Goal: find the biaxial strain in its plane at which the film height of ZrHfSe2S2 (single layer) reaches 3.285 Å, within 0.005 Å. Calculations with PBE in VASP 6.6.1 answer this. Calculations are available at -1.5, -0.75, 0, +0.75 and +1.5 % and at no other settings.

A first calculation at 0 % yields 3.235 Å. This falls short, and the right direction is not yet known. A second run at +1.5 % gives 3.188 Å. By a straight line through the last two points, the target lies at about -1.60 %. The run at -1.5 %, the closest setting available, gives 3.282 Å. This is within the tolerance, so the search ends.

Full run list, in order:

```
strain (%)  height (Å)
0                3.235
1.5              3.188
-1.5             3.282
```